### Searching films with (010) faces for a target work function

The search covers 14 films with (010) faces. The goal is a work function of 4.50 eV within 0.09 eV, calculated for each candidate in turn with PBEsol in GPAW. The following table shows, for each candidate, the mean nearest-neighbour distance that earlier calculations report.

| candidate | crystal structure | film | mean nearest-neighbour distance (Å) |
|---|---|---|---|
| Fe3Co2Ni5B10(010) | – | 7 Å, Co at the surface | 1.92 |
| AlCu(010) | P2_1/m | 6.8 Å | 2.44 |
| SrCaCdPt2(010) | Imm2 | 8.8 Å | 2.77 |
| Zn3CdS4(010) | Amm2 | 9.3 Å | 2.24 |
| KBaSr2(010) | – | 13 Å, K at the surface | 4.08 |
| Sr2Ge(010) | Pnma | 10.2 Å | 3.11 |
| Ti2VSi3(010) | Amm2 | 7.5 Å | 2.50 |
| FeTe2(010) | Pnnm | 6.2 Å | 2.51 |
| WMoSi2Ge2(010) | – | 8 Å, Ge at the surface | 2.60 |
| W3Mo(010) | Immm | 8.9 Å | 2.67 |
| WMoSi3Ge(010) | Amm2 | 6.9 Å | 2.54 |
| Ga4Si3Ge3Sn2(010) | – | 8 Å, Ga at the surface | 2.58 |
| FeCo(010) | P2_1/m | 9.9 Å | 2.38 |
| ZrGe2(010) | Cmcm | 22.3 Å | 2.69 |

The choice follows a trend from earlier results for films with (010) faces. Where the mean nearest-neighbour distance is larger, the work function is mostly smaller. The first candidate is Ga4Si3Ge3Sn2(010), and its work function comes out as 4.06 eV. That is too low, so the next candidate has a smaller mean nearest-neighbour distance: FeCo(010), with 2.38 Å. It gives 4.98 eV. A straight line through the two latest results reaches the target at a mean nearest-neighbour distance of about 2.48 Å. The best match left is Ti2VSi3(010) (2.50 Å), and it yields 4.48 eV. The value is close enough to 4.50 eV, so this crystal is the answer.